The aim here is to find the share of Si replaced by C at which Si (diamond) has a bulk modulus of 251 GPa, within 10 GPa. The calculations use PBEsol in VASP 6.6.1. Runs exist for 0, 12.5, 50, 75 and 100 % and for no other settings.

Starting at 12.5 %, we get 110 GPa. That is too low, and one run doesn't show which way to go, so a second run follows at 75 %. It gives 289 GPa. Going by a straight line through the last two runs, the target should be at about 62 %. Running at the nearest setting, 50 %, gives 221 GPa. No setting hits the target of 251 GPa. The results for 50 % and 75 %, which are neighbours, lie on either side of it, but neither is within the tolerance. The closer of the two is 50 %, with 221 GPa. A straight line between the two results reaches the target at about 61 %.

The table below lists every run from the text above, from first to last.

| share replaced (%) | bulk modulus (GPa) |
|---|---|
| 12.5 | 110 |
| 75 | 289 |
| 50 | 221 |